A band gap of 5.163 eV, within 0.060 eV, is sought among 10 crystals of three elements. For this purpose, the candidates are calculated individually with SIESTA at the vdW-DF-cx level. Known values of the mean atomic mass are collected for every candidate in the table below.

| candidate | mean atomic mass (u) |
|---|---|
| Na4BrF3 (Pm-3m) | 28.6 |
| Sc2SnTe4 (I-4m2) | 102.7 |
| CrCoO3 (R3c) | 31.8 |
| Mo4Te3S5 (Pm) | 77.2 |
| HfWO5 (I4mm) | 63.2 |
| Na2ZnO2 (P2_1/c) | 28.7 |
| NbWSi4 (Amm2) | 64.8 |
| VCrTe4 (P2/m) | 102.2 |
| Na5InSe4 (P2_1/m) | 54.6 |
| HgZnTe2 (R-3m) | 130.3 |

Candidates were chosen with reference to earlier results for crystals of three elements, which show that a higher mean atomic mass mostly goes with a smaller band gap.

1. The first candidate is HfWO5, for which a band gap of 1.448 eV is obtained.
2. This result is too low, so a crystal with a lower mean atomic mass is taken next: Na4BrF3, with a mean atomic mass of 28.6 u. It gives 5.148 eV.

As this value lies within the tolerance of the target, the search among the crystals was concluded with this candidate.